## Using the pressure to bring the density of HfSi4Ge4C (R3m) to a chosen value

What we set out to find was the pressure that brought the density of HfSi4Ge4C (R3m) to 5.46 g/cm³ within 0.03 g/cm³, using PBEsol calculations in Quantum ESPRESSO 7.5. Only the settings 0, 2.5, 5 and 7.5 GPa are admissible for the calculations.

We started at 0 GPa and got 5.25 g/cm³.

Since pressure raises the density, and our value was too low, we went to 2.5 GPa next. It came out at 5.47 g/cm³. That was within the tolerance, so we stopped there.